Goal: an elastic constant C44 of 56 GPa, within 2 GPa, among 11 crystals of space group I-4m2. Candidates are run singly with PET-OMAD-S in UPET.

The table lists the mean nearest-neighbour distance of every candidate, taken from earlier calculations.

| candidate | mean nearest-neighbour distance (Å) |
|---|---|
| NbGeO4 | 1.9735 |
| TiAlN | 1.9996 |
| Si2GeSn3 | 2.5616 |
| Hf2Ti2CN | 2.1480 |
| Sc2GeS4 | 2.5366 |
| In5Sb3As2 | 2.7257 |
| Cd7Se2S5 | 2.5426 |
| Si2Ge2SnC | 2.2394 |
| Si5Ge3C2 | 2.1616 |
| Al2GaP3 | 2.3630 |
| KLiCdTe2 | 3.0191 |

Among crystals of space group I-4m2, a larger mean nearest-neighbour distance has mostly gone with a lower elastic constant C44 in earlier results. The search uses this to choose candidates.

The first candidate is KLiCdTe2, with an elastic constant C44 of 3 GPa.

Al2GaP3 follows, chosen for its smaller mean nearest-neighbour distance of 2.3630 Å. Result: 56 GPa.

The target is met within the tolerance, and this crystal ends the search.